Finding a wanted substitution energy within point defects in crystals that contain indium

The aim was to find which of 9 point defects in crystals that contain indium had a substitution energy of 3.37 eV, within 0.10 eV. The substitution energy was calculated for one candidate at a time with r2SCAN in the unnamed code.

For reference, the candidates' distances to the site's neighbours from earlier calculations were as follows.

| candidate | crystal structure | defect | mean distance to neighbours (Å) |
|---|---|---|---|
| InGaZnO4 | R3m | N-doped, cell of 28 atoms | 2.14 |
| InTe | rock salt | Ge-doped, cell of 32 atoms | 3.05 |
| Ba2MgInGe2 | Pmm2 | Cd-doped, cell of 24 atoms | 2.66 |
| Y3InN4 | I4/mmm | Pb-doped, cell of 32 atoms | 2.53 |
| Na3InP2O8 | C2/m | Se-doped, cell of 42 atoms | 2.18 |
| Al6InSb7 | R3m | Hg-doped, cell of 56 atoms | 2.77 |
| In4PN3 | P-43m | Si-doped, cell of 32 atoms | 2.46 |
| YAlInN3 | P3m1 | Zn-doped, cell of 54 atoms | 2.28 |
| InPd3 | I4/mmm | Pb-doped, cell of 32 atoms | 2.86 |

Earlier results for point defects in crystals that contain indium showed that those with a larger distance to the site's neighbours mostly had a lower substitution energy. This trend guided the choice of candidates. For Cd-doped Ba2MgInGe2, the first candidate, the result was -0.09 eV. The result lay below the target. The next candidate, N-doped InGaZnO4, had a smaller distance to the site's neighbours (2.14 Å) and gave 5.34 eV. The last two results, joined by a straight line, pointed to a distance to the site's neighbours of about 2.33 Å. Among the remaining crystals, Zn-doped YAlInN3 was closest at 2.28 Å, giving 3.40 eV. The match was found here, after three runs.